At which biaxial strain in the (10-10) plane does the density of SiO2 (P3_221) reach 2.53 g/cm³, within 0.01 g/cm³? Calculations with PBE in VASP 6.6.1 are used to find out. No setting other than -1.2, 0, +1.2 and +2.4 % is available for a run.

A first calculation at 0 % yields 2.48 g/cm³.

The current result is too low, and stretching a crystal usually lowers its density. This points to -1.2 % as the next setting. The run there gives 2.53 g/cm³.

The target was 2.53 g/cm³. This result is within the tolerance, so no further run is needed.